Target effective electron mass within crystals that contain gallium

Which of 11 crystals that contain gallium has an effective electron mass of 0.216 mₑ within 0.010 mₑ? Effective electron mass is calculated one candidate at a time with LDA in FLEUR. Structures were relaxed beforehand with PBEsol.

The minimum direct gap of the candidates, from earlier calculations:

```
candidate          minimum direct gap (eV)
AlGaInN3 (P3m1)                        0.9
YSc2Ga2N5 (R3m)                        1.3
YGaN2 (P-4m2)                          1.7
GaAgO2 (P6_3/mmc)                      1.8
YGaInN3 (P3m1)                         1.4
YGaN2 (P3m1)                           1.1
YScGa2N4 (R-3m)                        1.0
ScGaN2 (R-3m)                          2.8
Sc2AlGaN4 (R3m)                        1.3
Ga3As2P (P3m1)                         0.6
Al2GaN3 (I4/mmm)                       3.4
```

For crystals that contain gallium, earlier results link a larger minimum direct gap mostly to a larger effective electron mass. The choice of candidates follows this. For GaAgO2, the first candidate, effective electron mass is 0.333 mₑ. The result is too high, which points to a smaller minimum direct gap. The next candidate is therefore YGaN2 (P3m1), with a minimum direct gap of 1.1 eV, and it gives 0.144 mₑ. The last two results, joined linearly, point to a minimum direct gap of about 1.4 eV. Of those left, YGaInN3 is closest (1.4 eV). Result 0.152 mₑ. Since the result falls short, the next pick has a larger minimum direct gap: YGaN2 (P-4m2) at 1.7 eV, yielding 0.223 mₑ. Close enough to 0.216 mₑ, so this is the crystal sought.